# Ga3In2As5 (C2): solving for the share of As replaced by N that yields a given lattice parameter a

At what share of As replaced by N does Ga3In2As5 (C2) reach a lattice parameter a of 12.996 Å, to within 0.100 Å? To find out, we run PBEsol calculations in the unnamed plane-wave code at several settings. You can choose from 0, 40, 60, 80 and 100 %. Other settings cannot be run.

We start at 100 % and get 10.415 Å. With the first run at the end of the range already too low, every remaining candidate lies on one side. The workflow picks 80 % and obtains 10.947 Å.

A linear estimate from the last two runs suggests 3 %. The nearest setting on offer is 0 %, and it gives 12.990 Å. That meets the target: at 0 %, the value is 12.990 Å. The search took three runs.